The task is to bring the mean nearest-neighbour distance of Hf2SiSnO8 (P-1) to 1.9179 Å, within 0.0008 Å, by changing the biaxial strain in the (010) plane. Each run is a PET-OMat-S+D3(BJ) calculation in UPET 0.3.1. The available settings are -1, -0.5, 0, +0.5 and +1 %. Runs at any other setting are not possible.

We start at 0 %. The result is 1.9137 Å.
The last run gives a value that is too low. The next setting follows from the fact that stretching a crystal usually moves its atoms apart. It is +0.5 %, and it gives 1.9181 Å.
The result lies within the tolerance of the target value. We stop.
An interpolation between the runs puts exactly 1.9179 Å at about +0.477 %.